We sought the pressure at which the lattice parameter c of ScB2 (P6/mmm) reaches 3.4850 Å within 0.0040 Å, using PBE calculations in VASP. Calculations are available only at the following settings: 0, 3, 6 and 12 GPa.

The first setting, 0 GPa, gives a value of 3.5276 Å. Because pressure usually shortens the lattice parameters, a value that is too high indicates on which side the target lies. The next run was therefore made at 3 GPa and yielded 3.5061 Å. A linear estimate from the last two results places the target near 5.9 GPa. At the closest available setting, 6 GPa, we obtain 3.4859 Å. With the target of 3.4850 Å reproduced within the tolerance, the search is complete.